Finding the strain along [100] under uniaxial stress that gives RbKCl2 (P4/mmm) the right volume per atom

Calculations with r2SCAN in the unnamed code are used to track down the strain along [100] under uniaxial stress at which the volume per atom of RbKCl2 (P4/mmm) comes to 33.98 Å³, allowing a margin of 0.01 Å³. Because runs can only be performed at 0, +0.5, +1 and +1.5 %, the question comes down to choosing among these settings.

The search begins at 0 %, where the result is 33.86 Å³.

So far the result is too low. Physics offers a guide here: stretching a crystal usually gives it more volume. Following that hint, the next run uses +0.5 % and yields 33.92 Å³.

A linear estimate from the last two runs points to roughly +1.00 %, so the next run uses the nearest available setting, +1 %, and yields 33.98 Å³.

This result is close enough to the target of 33.98 Å³, and the search stops.